Worked example: choosing from point defects in crystals that contain tungsten by change in volume per atom

Worked exercise: from a list of 9 point defects in crystals that contain tungsten, identify one with a change in volume per atom of 2.9 %, give or take 0.1 %. The calculations use PET-OMat-S+D3(BJ) in UPET 0.3.1 and are done one by one.

Earlier calculations have provided the distance to the site's neighbours for every candidate. These are collected in the following table.

| candidate | crystal structure | defect | mean distance to neighbours (Å) |
|---|---|---|---|
| WMoS4 | P-6m2 | 25% Sb, +2.25% biaxial strain in the (0001) plane | 2.5319 |
| WSe2 | P6_3/mmc | Lu-doped, cell of 24 atoms | 2.6641 |
| W4Se7S | Pm | 14.3% Bi | 2.8845 |
| HfWO5 | Cc | Nb-doped, cell of 28 atoms | 2.0257 |
| W2Mo2Se7S | Cm | P-doped, cell of 24 atoms | 2.4386 |
| W2SeS3 | P-3m1 | 8.33% Nb | 2.5029 |
| W2Se3S | Pmn2_1 | 16.7% Sb | 2.7820 |
| W4TeSe7 | P3m1 | Sb-doped, cell of 48 atoms | 2.7418 |
| W3MoTe2Se6 | Pmm2 | As-doped, cell of 24 atoms | 2.5688 |

Previous results for point defects in crystals that contain tungsten suggest that a larger distance to the site's neighbours generally accompanies a larger change in volume per atom. The choice of candidate is guided by this.

We begin with As-doped W3MoTe2Se6, and its change in volume per atom is found to be -0.4 %.

That is too low, so we turn to a crystal with a larger distance to the site's neighbours: W4Se7S with 14.3% Bi, whose distance to the site's neighbours is 2.8845 Å. It gives 3.9 %.

A straight line through the last two results puts the target at a distance to the site's neighbours of about 2.8111 Å. Of the candidates left, W2Se3S with 16.7% Sb (2.7820 Å) comes nearest, and it gives 2.7 %.

After three runs, the position is as follows. The search rule and the values already obtained place the wanted distance to the site's neighbours between 2.7820 Å and 2.8845 Å, yet no remaining candidate lies within those limits. The nearest we came was W2Se3S with 16.7% Sb, with 2.7 %.